**Maximum zone-centre vibration frequency of AlGa2P3 (Cc) as a function of share of P replaced by As**

This record follows a search for the share of P replaced by As that brings the maximum zone-centre vibration frequency of AlGa2P3 (Cc) to 401.2 cm⁻¹, within 4.0 cm⁻¹. All runs used MACE-MPA-0 in MACE. Results can be looked up for the settings 16.7, 50, 83.3 and 100 %, but not for any intermediate setting.

Starting at 100 %, we obtain 325.2 cm⁻¹. With the first run at the edge of the range and its value too low, there is just one direction left. We continue with 50 % and obtain 389.0 cm⁻¹. The last step went the right way but not far enough, so the next run is at 16.7 %, further on. It gives 403.1 cm⁻¹. With this result the target of 401.2 cm⁻¹ is met, and the search ends. Between the runs, the value should pass exactly 401.2 cm⁻¹ at about 21.2 %, judging by interpolation.